The aim is to find the strain along [0001] under uniaxial stress at which the volume per atom of TiTa2Co9 (P-3m1) equals 12.537 Å³, within a tolerance of 0.010 Å³. The calculations use EAM in LAMMPS 22 Jul 2025. The set of settings at which calculations were possible is limited to -1.2, 0, +1.2 and +2.4 %.

The first calculation, at 0 %, gives 12.463 Å³. The search has so far produced a value that is too low. As stretching a crystal usually gives it more volume, the next run is made at +1.2 %, which returns 12.535 Å³. This lies within the tolerance around the target of 12.537 Å³, and the search ends after two runs.